### Tuning the minimum direct gap of MgSiO3 (R-3) through the thickness of a film with (0001) faces

The thickness of a film with (0001) faces is varied until the minimum direct gap of MgSiO3 (R-3) lies within 0.03 eV of 4.54 eV. The minimum direct gap is obtained with PBE+D3(BJ) in CP2K 2026.2. All crystal structures had previously been relaxed using PBE. Only the settings 4.6, 9.1, 13.7 and 18.3 Å are available for calculation.

A first calculation at 4.6 Å gives 3.67 eV.

A value that is too low at the end of the range leaves only one direction open. This was the case for the first run. The next run used 9.1 Å. The calculation gave 4.52 eV.

This result matches the target of 4.54 eV within the tolerance. The search ends here, after two runs.